**A search among crystals of space group P4/mmm for a given bulk modulus**

Which of 11 crystals of space group P4/mmm has a bulk modulus of 47.18 GPa, within 10.00 GPa? The bulk modulus is calculated for one candidate at a time, with PBE in GPAW. The table below shows the mean nearest-neighbour distance for each candidate. The values come from earlier calculations.

```
candidate   mean nearest-neighbour distance (Å)
GeSiC2                                   2.1196
SnPb3Se4                                 3.0653
Ba2ZrSnO6                                2.2633
CoRu2W                                   2.6676
GeAs                                     2.7010
SnPbSe2                                  3.0672
TaNbC2                                   2.2322
TiPbSO2                                  2.2507
Na2BrF                                   2.7552
NaLiSc2Se4                               2.6911
Na2ClF                                   2.6404
```

For crystals of space group P4/mmm, earlier results link the mean nearest-neighbour distance and the bulk modulus. A larger mean nearest-neighbour distance mostly means a lower bulk modulus. The choice of candidates follows this rule.

The search begins with TaNbC2. Its bulk modulus is 314.79 GPa.

Too high. A crystal with a larger mean nearest-neighbour distance is next. SnPbSe2 has 3.0672 Å and gives 47.87 GPa.

This crystal meets the target. The search took two runs.